Minimum direct gap across films with (100) faces: looking for a match to the target

Using PBE in the unnamed plane-wave code, the minimum direct gap was calculated for one candidate at a time, to find which of 8 films with (100) faces reaches 1.5 eV, within 0.1 eV.

Earlier calculations give the following values of mean nearest-neighbour distance for the candidates.

| candidate | crystal structure | film | mean nearest-neighbour distance (Å) |
|---|---|---|---|
| Al3AsN2(100) | Imm2 | 8.2 Å | 1.969 |
| CO2(100) | P4_12_12 | 10.2 Å | 1.323 |
| Ga6Sb2AsP3(100) | C2 | 12.3 Å | 2.440 |
| Si2GeC(100) | Pmn2_1 | 12.4 Å | 2.015 |
| CsRb4Ca2As3(100) | I4/mmm | 5.5 Å | 3.278 |
| In5AsN4(100) | Imm2 | 5.5 Å | 2.180 |
| MgZn3Cd2O6(100) | C2 | 10.1 Å | 1.986 |
| Sr2ZrSnO6(100) | P4/mbm | 8.7 Å | 2.128 |

Among films with (100) faces, a larger mean nearest-neighbour distance has mostly gone with a smaller minimum direct gap in earlier results, and the search uses this.

The first candidate is In5AsN4(100), whose minimum direct gap comes out at 0.5 eV. That is too low, so a crystal with a smaller mean nearest-neighbour distance comes next: Al3AsN2(100), with a mean nearest-neighbour distance of 1.969 Å. It gives 1.6 eV. So this is the crystal we were after, and no further candidates need checking.